# N2O (Pnma): reaching a target band gap by varying the pressure

The question here is at which pressure the band gap of N2O (Pnma) comes to 6.268 eV, to within 0.020 eV. Calculations with r2SCAN in VASP are used to find it. The crystal structures used here had been relaxed beforehand with HSE06+D3. We are restricted here to a fixed set of settings, namely 0, 1, 2 and 4 GPa.

We start with 0 GPa and obtain 6.445 eV.

Too high at the first, end-of-range setting. That leaves settings on one side only. The next, 2 GPa, gives 6.254 eV.

The result is within the tolerance of the target value, so no further runs are needed. In total the search took two runs.